Target: a maximum atomic spin moment of 2.980 μB, within 0.070 μB, among 8 crystals that contain selenium. Each candidate is calculated in turn with PBEsol in VASP. Known mean nearest-neighbour distance of the candidates, from previous calculations:

```
candidate             structure  mean nearest-neighbour distance (Å)
Ca3CrReSe7                 I4mm                                2.590
Ti2VWSe8                   Cmm2                                2.448
Fe2TeSe                    Pmmn                                2.478
Cr2CdSe4                 spinel                                2.529
Cr2CuSe4                 spinel                                2.383
GdAgSeS                  I4_1md                                2.664
ZnCoCu4Pb2Se8              Amm2                                2.396
PrCrSe3        cubic perovskite                                2.599
```

The choice was guided by earlier results for crystals that contain selenium: where the mean nearest-neighbour distance is larger, the maximum atomic spin moment is mostly larger as well.

The search starts with Fe2TeSe, for which a maximum atomic spin moment of 1.612 μB is obtained. Below target, so the next candidate has a larger mean nearest-neighbour distance: Cr2CdSe4 at 2.529 Å, giving 2.950 μB. This crystal matches the target, so the search is stopped. Total: two runs.